# MgCu (CsCl type): setting the mean nearest-neighbour distance by way of the shear strain between [001] and [110]

For MgCu (CsCl type), where does the mean nearest-neighbour distance hit 2.6517 Å, to within 0.0010 Å, as we vary the shear strain between [001] and [110]? We find out with r2SCAN+D3(BJ) in GPAW 26.7.0. What we have to work with is a fixed set of settings, namely 0, +0.75, +1.5 and +2.25 %.

We start at 0 %, which gives 2.6795 Å.

The first run lay at the limit of the available settings, and its value is too high. Of the settings left, +0.75 % is taken next. The result is 2.6700 Å.

Following a straight line through the last two results lands us near +2.19 %. Running at the closest setting, +2.25 %, we get 2.6511 Å.

That result is within the tolerance, and the search ends.